## Finding a crystal with a set bulk modulus among crystals of space group Imm2 that contain platinum

We searched 9 crystals of space group Imm2 that contain platinum for one with a bulk modulus of 66.0 GPa (within 4.0 GPa). Candidates were calculated one after another with SevenNet-0 in SevenNet.

From earlier calculations we had the following values of mean nearest-neighbour distance for the candidates.

<table>
<tr><th>candidate</th><th>mean nearest-neighbour distance (Å)</th></tr>
<tr><td>VNiPt</td><td>2.5981</td></tr>
<tr><td>TiAu3Pt5</td><td>2.7645</td></tr>
<tr><td>ScAu7Pt</td><td>2.8546</td></tr>
<tr><td>FeCoPt</td><td>2.5603</td></tr>
<tr><td>SrCaCdPt2</td><td>2.8739</td></tr>
<tr><td>PtW3Si5</td><td>2.5240</td></tr>
<tr><td>ZrAu7Pt</td><td>2.8280</td></tr>
<tr><td>HfAu7Pt</td><td>2.8131</td></tr>
<tr><td>La2GaPt2As</td><td>2.7390</td></tr>
</table>

Earlier results had shown that, for crystals of space group Imm2 that contain platinum, the mean nearest-neighbour distance and bulk modulus mostly move in opposite directions, a larger mean nearest-neighbour distance going with a lower bulk modulus. This informed the choice.

First calculated was VNiPt, with a bulk modulus of 190.2 GPa. The value was above the target. We moved to a larger mean nearest-neighbour distance and took ScAu7Pt (2.8546 Å), which gave 132.4 GPa. Since the result was too high, we chose SrCaCdPt2, with a larger mean nearest-neighbour distance (2.8739 Å). Its result was 68.7 GPa. So this was the crystal in question, found after three runs.